Our aim is a maximum gap near the Fermi level of 0.478 eV for CdPbTeS (R3m), within 0.004 eV, by choosing the share of Te replaced by As. We find the right setting through r2SCAN calculations done with the unnamed plane-wave code. We are restricted here to a fixed set of settings, namely 0, 7.69, 14.29 and 25 %.

At 0 %, the first calculation yields 0.542 eV. Too high at the first, end-of-range setting. That leaves settings on one side only. The next, 7.69 %, gives 0.477 eV. This is within the tolerance, so the search ends here.